The aim is to find the biaxial strain in the (001) plane at which BaSc2ZrS4 (C2/m) has a volume per atom of 22.63 Å³, to within 0.02 Å³. Each run uses MACE-MPA-0 in MACE. Results can be obtained at -0.75, 0, +0.75 and +1.5 %, but not at intermediate settings.

The search begins at 0 %, which gives 22.30 Å³.

The value so far is too low. Since stretching a crystal usually gives it more volume, the next setting is +1.5 %. It gives 22.62 Å³.

The target was 22.63 Å³. This result is within the tolerance, so no further run is needed.